Which of 9 crystals that contain cobalt has an elastic constant C33 of 211.5 GPa, within 9.0 GPa? The elastic constant C33 is calculated for one candidate at a time with MACE-MPA-0 in MACE.

From earlier calculations, the candidates have the following volumes per atom.

| candidate | structure | volume per atom (Å³) |
|---|---|---|
| NbCo2Cu | P4/mmm | 13.0 |
| Co7W3Mo3 | R3m | 12.6 |
| Co2NiRh | P3m1 | 12.0 |
| CoIrRuSi6 | I4mm | 14.5 |
| Al2CoRu | I4/mmm | 12.7 |
| HfCo2Ge | P4/mmm | 14.0 |
| CoPdPt | P3m1 | 14.3 |
| CoMoSi2 | P4/mmm | 12.2 |
| Co3PtRh | R3m | 12.9 |

In earlier results for crystals that contain cobalt, those with a larger volume per atom mostly showed a lower elastic constant C33. Candidates are chosen with this in mind.

The first calculation, of Co2NiRh, yields 381.4 GPa.

To lower the result, CoPdPt, with a larger volume per atom of 14.3 Å³, is calculated next: 347.9 GPa.

Too high, so the search turns to a larger volume per atom, choosing CoIrRuSi6 (14.5 Å³), which gives 210.3 GPa.

It is thus the crystal sought, found after three runs.